Calculations with PET-MAD-S 1.6 in UPET are used to determine the biaxial strain in the (001) plane at which K2LiVS4 (Fddd) attains a density of 2.106 g/cm³, to within 0.006 g/cm³. It should be kept in mind that the available settings are restricted to -2, -1, 0, +1 and +2 %, and no calculation can be performed between or beyond them.

At 0 %, the starting point, the result is 2.135 g/cm³. It is known that stretching a crystal usually lowers its density. With the current value too high, this fixes the side on which the search must continue, and the run with +1 % returned 2.106 g/cm³. This lies within the tolerance, and the search ends here.